I looked among 10 crystals that contain iron for a bulk modulus of 156 GPa, within 3 GPa. The bulk modulus was calculated for one candidate after another, with PET-OMat-S in UPET. Values of the volume per atom from earlier calculations are available for all candidates. They are listed here.

```
candidate             volume per atom (Å³)
Fe5Co2Ni3 (P2/m)                    11.228
FeMoGe (P-62m)                      13.683
Ti2Fe4GeC (R-3m)                    10.979
FeCo3Ni3Ge (P4mm)                   11.152
In12FeOs3 (Amm2)                    22.819
La4Mn3FeSi4 (Pmm2)                  20.805
MnAl2FeSn2 (P-4m2)                  17.221
MnFe2CoNi6Pd6 (I4mm)                12.888
FeRu5Sn6 (C2/m)                     19.826
Fe2Co3Pd3 (P4mm)                    12.895
```

I relied on a trend seen in earlier results for crystals that contain iron: where the volume per atom is larger, the bulk modulus mostly falls. The first candidate is MnFe2CoNi6Pd6, and its bulk modulus comes out as 126 GPa. That is too low, so I turned next to a crystal with a smaller volume per atom: Ti2Fe4GeC, whose volume per atom is 10.979 Å³. It gives 215 GPa. The result lies above the target, so the next candidate was Fe5Co2Ni3, with a larger volume per atom of 11.228 Å³. Its result is 156 GPa. This crystal is the one I was looking for.